Question: which of 13 films with (100) faces has an ionisation energy of 6.56 eV, within 0.20 eV? The ionisation energy is calculated for one candidate at a time with LDA in CP2K. All geometries come from an earlier relaxation with PBEsol. Below are the candidates with their band gap, obtained in earlier calculations.

| candidate | crystal structure | film | band gap (eV) |
|---|---|---|---|
| Pb5Te2Se3(100) | C2/m | 19.1 Å | 0.6 |
| GeO2(100) | Pbcn | 8.7 Å | 1.6 |
| Al5As4P(100) | I-4 | 4.5 Å | 0.7 |
| Si2GeC(100) | Pmn2_1 | 10.2 Å | 0.3 |
| GaIn3Te4(100) | I-42m | 8.3 Å | 0.4 |
| TiO2(100) | P4_2/mnm | 6.9 Å | 2.0 |
| MgGeO3(100) | C2/m | 16.0 Å | 1.8 |
| Cs2S3(100) | Cmc2_1 | 11.4 Å | 1.3 |
| La5As4P(100) | Immm | 4.3 Å | 0.8 |
| ZrO2(100) | P4_2/nmc | 3.6 Å | 3.5 |
| Al4InAs2P3(100) | Imm2 | 4.0 Å | 1.8 |
| NaLaCd4P4(100) | P2/m | 14.0 Å | 0.8 |
| GaInP2(100) | Pmn2_1 | 8.0 Å | 1.6 |

For films with (100) faces, earlier results link a larger band gap to a higher ionisation energy in most cases. The choice of candidates follows that trend.

Si2GeC(100) was calculated first and gives 4.97 eV. That is too low, so a crystal with a larger band gap is next: Cs2S3(100), with a band gap of 1.3 eV. It gives 4.30 eV. Contrary to the trend, Cs2S3(100) moves the result away from the target. The search proceeds with band gap as a rough guide only. With the result too low, the search moves to ZrO2(100), whose band gap is 3.5 eV, a larger value. It yields 6.57 eV. Since this crystal fits, the search stops after three runs.